This search concerns InAs (zinc blende): which thickness of a film with (110) faces gives a minimum direct gap of 0.65 eV, within 0.02 eV? Each run is a PBE calculation in VASP 6.6.1. The geometries were taken from an earlier relaxation with r2SCAN. We can only run the calculations at 6.4, 8.6, 10.7 and 12.9 Å.

First setting: 6.4 Å. Result: 0.87 eV.

The value from the first run, made at the extreme setting, is too high. With only one direction left, we take 10.7 Å next. The result is 0.64 eV. This meets the target of 0.65 eV within the tolerance. The search is complete.